## Which biaxial strain in the (001) plane gives Si2GeSnO8 (Pm) the mean nearest-neighbour distance we want?

The task is to find the biaxial strain in the (001) plane at which Si2GeSnO8 (Pm) has a mean nearest-neighbour distance of 1.818 Å, within 0.001 Å. I use rigid-ion Morse in LAMMPS 22 Jul 2025 for the calculations. For this exercise, runs are possible at -2, -1, 0, +1 and +2 % only.

I begin with -2 %, which yields 1.825 Å. Because the first setting was already the last one available in its direction, a value that is too high leaves me with one side to search. I pick -1 % and obtain 1.823 Å. Still not far enough, although the direction is right. The run at +1 % gives 1.818 Å. That is within the tolerance, which ends the search.